# The volume per atom of PdRh (R-3m) as a function of biaxial strain in the (0001) plane

We searched for the biaxial strain in the (0001) plane that brought the volume per atom of PdRh (R-3m) to 14.333 Å³, to within 0.020 Å³, using PBEsol calculations in Quantum ESPRESSO. Only a fixed set of settings was available for the simulations: 0, +0.75, +1.5 and +2.25 %.

At +2.25 %, the starting point, the result was 14.461 Å³. The value so far was too high. Since stretching a crystal usually gives it more volume, the next run used +0.75 %, which gave 14.190 Å³.

The last two runs, joined by a straight line, pointed to roughly +1.54 %. At +1.5 %, the closest setting on offer, the result was 14.325 Å³. That was close enough to 14.333 Å³, and the search ended after three runs.